**WSnO5 (Cm): the biaxial strain in the (001) plane that gives a chosen density**

Goal: the biaxial strain in the (001) plane at which the density of WSnO5 (Cm) reaches 7.057 g/cm³, within 0.010 g/cm³. Calculations use PBEsol in the unnamed code. The choice is limited to -0.75, 0, +0.75 and +1.5 %. Runs at other settings are not possible.

At 0 %, the first calculation gives 7.123 g/cm³. The result is too high. From physics, stretching a crystal usually lowers its density. That points to +1.5 % as the next setting. +1.5 % gives 6.998 g/cm³. Drawing a straight line through the two latest runs points to about +0.79 %. So the next run is at +0.75 %, which gives 7.062 g/cm³. The target was 7.057 g/cm³. This result is within the tolerance. No further runs are needed.